At what pressure does the heat capacity at 300 K of Na2O (antifluorite) reach 22.9 J/(K·mol of atoms), within 0.1 J/(K·mol of atoms)? Calculations with PET-OMAD-S in UPET 0.3.1 answer this question. Calculations can be run only at the settings 0, 2.5, 5 and 7.5 GPa.

At 0 GPa, the calculation yields 23.2 J/(K·mol of atoms).

The opening run sat at one end of the range of settings. Its value is too high. This leaves only the settings on one side. The search continues with 2.5 GPa, which yields 22.9 J/(K·mol of atoms). With this result the target is met within the tolerance. In total the search took two runs.